### Search over share of P replaced by As for a chosen longitudinal speed of sound of AlB2SbP2 (P3m1)

For AlB2SbP2 (P3m1) I look for the share of P replaced by As that brings the longitudinal speed of sound to 6.610 km/s, give or take 0.060 km/s, using PBEsol in the unnamed plane-wave code. The settings available to me are 0, 25, 50, 75 and 100 %, and no others.

At 75 % the first run gives 6.394 km/s. The value is below the target, but one point is not enough to know which way to go. At 100 % I get 6.124 km/s. From a straight line through the last two runs the target should lie at about 55 %. At 50 %, the closest I can use, I get 6.640 km/s. Close enough to 6.610 km/s. I stop the search after three runs.